Finding a target minimum direct gap among crystals of space group F-43m

Using SIESTA with vdW-DF-cx, candidates from 10 crystals of space group F-43m are calculated one by one until one has a minimum direct gap of 3.039 eV within 0.090 eV. From earlier calculations, each candidate has a known formation energy:

```
candidate   formation energy (eV/atom)
LiTiAlPd                        -0.555
RbLaMgMoO6                      -2.810
ZnAl4CdO8                       -2.700
KLaMgMoO6                       -2.843
ZrAl2Ru                         -0.520
ZnGa4CdO8                       -1.873
LaMgTlMoO6                      -2.594
LiZrAlPd                        -0.614
NaLaMgMoO6                      -2.794
Sc4ZnCdO8                       -3.135
```

The choice is guided by earlier results for crystals of space group F-43m: where the formation energy is higher, the minimum direct gap is mostly smaller. Starting with RbLaMgMoO6 gives 1.976 eV. Since the result falls short of the target, Sc4ZnCdO8 follows, with a lower formation energy of -3.135 eV/atom, and yields 3.078 eV. This crystal is the one sought, matching 3.039 eV. The search ends after two runs.